For Mg4ZnO5 (C2/m), the thickness of a film with (100) faces is to be found at which the mean nearest-neighbour distance equals 2.023 Å within 0.008 Å. To this end, a series of calculations is performed in VASP 6.6.1 with r2SCAN. Runs were possible at 4.3, 8.6, 12.9 and 17.2 Å only, and the discussion below is confined to these settings.

At 12.9 Å, the initial calculation yields a value of 1.994 Å. The value lies below the target. To establish the direction of the dependence, the calculation is repeated at 4.3 Å, where the result is 1.856 Å.

Because the direction of the last step was wrong, the following run is placed at 17.2 Å, on the other side, and yields 2.021 Å. This is sufficiently close to the target value of 2.023 Å, and the search ends here.